At what strain along [001] under uniaxial stress does the minimum direct gap of GeO2 (P4_2/mnm) reach 1.38 eV, to within 0.02 eV? This question is addressed here by calculations with PBEsol in ABINIT 10.8.3. The set of settings at which calculations were possible is limited to -1, 0, +1 and +2 %.

Calculated at 0 %, the value is 1.60 eV. The value lies above the target. To establish the direction in which to proceed, a second run is made at +2 %, with the result 1.39 eV. This value meets the target of 1.38 eV within the tolerance, so no further runs are required.